### Finding the share of Sn replaced by Si that gives YMn6Ge2Sn4 (P6/mmm) a target formation energy

For YMn6Ge2Sn4 (P6/mmm), the formation energy should come to -0.247 eV/atom, within 0.005 eV/atom. Calculations with PBE in GPAW determine the share of Sn replaced by Si needed. Calculations are available only at the following settings: 0, 25, 50, 75 and 100 %.

The first run, at 75 %, gives -0.303 eV/atom. This is too low, and one run does not show which way to go. A second run at 25 % gives -0.235 eV/atom. With the target between the values at 25 % and 75 %, the setting 50 % is tried. It yields -0.248 eV/atom. This lies within the tolerance of the target, so the search ends after three runs. Interpolating between the runs puts the exact value of -0.247 eV/atom at about 48.1 %.